# Finding the biaxial strain in the (001) plane that gives Si2GeN4 (P2_1/m) a target band gap

We look for the biaxial strain in the (001) plane at which Si2GeN4 (P2_1/m) has a band gap of 5.09 eV, within 0.02 eV, using HSE06@PBE calculations in GPAW 26.7.0. Before these calculations, the crystal structures had been relaxed with PBE. Calculations are available only at the following settings: -2, -1, 0, +1 and +2 %.

The search begins at +2 %, with a result of 4.68 eV. The opening run took the outermost setting and fell short of the target. This leaves a single direction open. Moving to 0 % gives 4.97 eV. Drawing a straight line through the last two results puts the target near -0.8 %. At the nearest setting, -1 %, the result is 5.08 eV. The search is complete, since the result now meets the target of 5.09 eV within the tolerance. It used three runs.